### Matching a target formation energy within a set of crystals that contain molybdenum

The task is to find, among 11 crystals that contain molybdenum, a crystal whose formation energy is −0.26 eV/atom within 0.04 eV/atom. We use PBE in CP2K and calculate one candidate after the other.

The following table shows the volume per atom for all candidates, known from earlier calculations.

```json
[
  {"candidate": "Al2MoO6 (P4_2/mnm)", "volume per atom (Å³)": 9.9},
  {"candidate": "Hf2WMoSi8 (C222)", "volume per atom (Å³)": 14.9},
  {"candidate": "Hf2Nb2MoN5 (I4mm)", "volume per atom (Å³)": 11.1},
  {"candidate": "Al3Mo3SiGe2 (C2)", "volume per atom (Å³)": 15.0},
  {"candidate": "TiMo2 (I4/mmm)", "volume per atom (Å³)": 15.9},
  {"candidate": "VMoSi3Ge (Amm2)", "volume per atom (Å³)": 13.8},
  {"candidate": "TiNb2MoS8 (Pm)", "volume per atom (Å³)": 19.2},
  {"candidate": "MoSe3 (ReO3 type)", "volume per atom (Å³)": 30.4},
  {"candidate": "ZrAlMo4N6 (P-3m1)", "volume per atom (Å³)": 10.2},
  {"candidate": "TiMoN2 (Cc)", "volume per atom (Å³)": 10.0},
  {"candidate": "HfMo2N3 (P-3m1)", "volume per atom (Å³)": 10.7}
]
```

Among crystals that contain molybdenum, earlier results show the formation energy mostly rising with the volume per atom: a larger volume per atom usually means a higher formation energy. This guides the search.

Our first run is for TiMoN2, which gives −1.03 eV/atom. The value is too low, so we choose Al3Mo3SiGe2, which has a larger volume per atom of 15.0 Å³. The calculation gives −0.28 eV/atom. The result is within the tolerance, and this crystal is the one the search was after.